### The pressure at which Pd2Si (P6_3/mmc) reaches a target lattice parameter a

We look for the pressure that brings the lattice parameter a of Pd2Si (P6_3/mmc) to 4.1424 Å within 0.0010 Å, using PBEsol in GPAW 26.7.0. Runs are possible at 0, 1.5, 3, 4.5 and 6 GPa, and at no other setting.

We begin with 0 GPa. The result is 4.1610 Å.

We know that pressure usually shortens the lattice parameters. With the current value too high, this points to 3 GPa, which yields 4.1489 Å.

The linear estimate from the last two runs points to about 4.6 GPa. We run at 4.5 GPa, the closest available setting, and obtain 4.1426 Å.

With this run the target 4.1424 Å is met within the tolerance. The search is complete after three runs.